This section records a search for the pressure at which the minimum direct gap of Li2TaNbO6 (R3) equals 4.020 eV to within 0.007 eV. All runs used r2SCAN in VASP. I had relaxed the crystal structures with PBEsol before these calculations. Only the settings 0, 1.5, 3, 4.5 and 6 GPa are open to calculation here.

The first run, at 0 GPa, gives 4.005 eV.
My first run used a setting at one end of the range, and its value came out too low. That leaves only the settings on one side, so I ran 3 GPa next. It gives 4.073 eV.
The target lies between the results at 0 GPa and 3 GPa, so I ran 1.5 GPa, which lies between them. It gives 4.041 eV.
I stopped without a setting that matches. The target, 4.020 eV, falls between the results at 0 GPa and 1.5 GPa, which are adjacent, and neither is close enough. The nearest result belongs to 0 GPa and is 4.005 eV. Joining the two results by a straight line, I estimate that 4.020 eV would be reached at about 0.6 GPa.